The target is a lattice parameter b of 5.77 Å for Sr2TiPbO6 (Amm2), within 0.01 Å. The corresponding pressure is located by a sequence of PBE calculations in VASP. The set of settings at which runs are possible is limited to 0, 3, 6, 9 and 12 GPa.

The search begins at 0 GPa, where the value is 5.91 Å. The current value is too high. It is known that pressure usually shortens the lattice parameters. The search therefore moves to 3 GPa, which yields 5.86 Å. A linear estimate from the last two runs gives about 8.4 GPa. Since 9 GPa is the nearest available setting, it is used next, yielding 5.77 Å. This value meets the target of 5.77 Å within the tolerance, and no further run is needed.

A complete record of the runs described above, in the order in which they were made, is given in the following table.

```
pressure (GPa)  b (Å)
0                5.91
3                5.86
9                5.77
```